## Finding the thickness of a film with (10-10) faces that gives Ag (hcp) a set work function

We want to find the thickness of a film with (10-10) faces at which the work function of Ag (hcp) reaches 4.397 eV, within 0.003 eV. We answer this with calculations using PBE in GPAW. The relaxation of the structures was done beforehand, with PBEsol. The runs are limited to 4.9, 7.4, 9.9 and 12.3 Å.

The first run is at 12.3 Å. It gives 4.403 eV.

The search started at one end of the range, and the result was too high. That leaves only the settings on one side. I chose 9.9 Å for the next run. The result was 4.396 eV.

This is within the tolerance, and the search is finished.